For Ce2GaSb4As (I4mm), the biaxial strain in the (001) plane is to be found at which the density of states near the Fermi level comes to 1.02 states/eV per atom ± 0.01 states/eV per atom. Each setting is calculated with r2SCAN in VASP. The possible settings for a run are limited to -3.6, -2.4, -1.2 and 0 %, so the answer has to be found among these values.

Starting at 0 %, the result is 0.90 states/eV per atom. The starting setting was the most extreme one available, and the value it produced was too low. It follows that the answer must lie among the settings on one side only. The next step therefore takes -1.2 %, with the result 0.93 states/eV per atom. Since the last step fell short, the search continues in the same direction to -2.4 %, which gives 0.97 states/eV per atom. A straight line through the last two runs reaches the target at about -3.9 %. The nearest available setting is -3.6 %, which gives 1.02 states/eV per atom. The deviation from the target is now within the tolerance. The search therefore ends after four runs.